Finding the strain along [0001] under uniaxial stress that gives Li4Mg2SnPb (R-3m) a set transverse strain

The strain along [0001] under uniaxial stress is sought at which the transverse strain of Li4Mg2SnPb (R-3m) comes to 0.05 % (tolerance 0.01 %). Method: PBE in VASP 6.6.1. Runs can be made at -3, -1.5, +1.5 and +3 % only.

A first run at -3 % yields 0.11 %. The value is too high. Since a crystal that is stretched in one direction usually shrinks across it, the next setting is +1.5 %, which gives -0.06 %. The last two runs, joined by a straight line, point to about -1.4 %. At -1.5 %, the closest available, the result is 0.05 %. This lies within the tolerance. Done after three runs.